We have 8 crystals of three elements and want one whose bulk modulus is 174.1 GPa, plus or minus 6.0 GPa. One candidate at a time, we calculate it with SevenNet-0 in SevenNet 0.13.0. So before starting, here is the volume per atom of each candidate, as found in earlier calculations.

```
candidate  structure  volume per atom (Å³)
TiMoB2        I4_1md                 10.36
ZrTa2Ga9        C2/m                 16.61
CuScO2          R-3m                 13.05
InNi3Sn3          Cm                 18.28
Ni4Si3Ge          R3                 11.81
Hf2Co12P7        P-6                 11.59
Ca6TiO8        Fm-3m                 14.32
PtRhRu2         P3m1                 14.53
```

The choice is guided by earlier results for crystals of three elements, in which a larger volume per atom mostly came with a lower bulk modulus.

We start with Ca6TiO8, and its bulk modulus comes out at 101.9 GPa. We're under the target, so the next candidate should have a smaller volume per atom. Hf2Co12P7 has 11.59 Å³, and it comes out at 219.9 GPa. A linear estimate from the last two results points to a volume per atom of roughly 12.65 Å³. So we take CuScO2, whose volume per atom is 13.05 Å³, and get 130.6 GPa. Fitting a straight line through the last two results gives a volume per atom near 12.34 Å³. We pick Ni4Si3Ge, at 11.81 Å³, the nearest one left, and get 172.8 GPa. So this crystal is the match, and the search ends after four runs.